Among 15 crystals of space group P-3m1, which one reaches a maximum zone-centre phonon frequency without LO shift of 301 cm⁻¹ within 20 cm⁻¹? The maximum zone-centre phonon frequency without LO shift is calculated for a single candidate at a time, using PBEsol in the unnamed code.

The table below gives the bulk modulus for each candidate, as obtained in earlier calculations.

| candidate | bulk modulus (GPa) |
|---|---|
| WMo3N4 | 390 |
| La2O3 | 124 |
| Ba3TiSn2O9 | 161 |
| Cs5RbF6 | 26 |
| NiPdSn2 | 126 |
| HfNbC2 | 255 |
| MgPb2S3 | 65 |
| Ba3SeS2 | 44 |
| CuAgGe2 | 94 |
| Ce2ZrS6 | 90 |
| Nb4Ru2CN | 262 |
| Cs5RbBr6 | 13 |
| In2AgAu2 | 93 |
| SrCaCu2P2 | 78 |
| LaCe2O3 | 155 |

To choose the next candidate, we rely on a trend seen in earlier results for crystals of space group P-3m1: a higher bulk modulus mostly comes with a higher maximum zone-centre phonon frequency without LO shift. Our first choice is LaCe2O3. Its maximum zone-centre phonon frequency without LO shift is 386 cm⁻¹. Too high, so we move to a lower bulk modulus and try La2O3 (124 GPa). Its result is 438 cm⁻¹. With La2O3, the result went away from the target, contrary to the rule of thumb. Clearly the bulk modulus is not the whole story, but we continue. To bring the result down, we choose Ba3SeS2, whose bulk modulus is lower at 44 GPa. The calculation gives 227 cm⁻¹. Going by a linear estimate through the last two results, the target lies at a bulk modulus near 72 GPa. Among the remaining crystals, SrCaCu2P2 is closest with 78 GPa, and it gives 293 cm⁻¹. So this is the crystal in question, and no further candidates need to be checked.